Search over strain along [11-20] under uniaxial stress for a target mean nearest-neighbour distance in CoPtO2 (R-3m)

At which strain along [11-20] under uniaxial stress does the mean nearest-neighbour distance of CoPtO2 (R-3m) come to 1.932 Å, within 0.001 Å? Calculations with PET-OMat-S in UPET are used to answer this. Runs are possible at -4.5, -3, -1.5 and 0 % only, so the answer has to be one of these settings.

The first run, at 0 %, gives 1.938 Å. It is known that stretching a crystal usually moves its atoms apart. With the current value too high, this points to -1.5 %, and the result there is 1.932 Å. This is within the tolerance, and the search ends after two runs.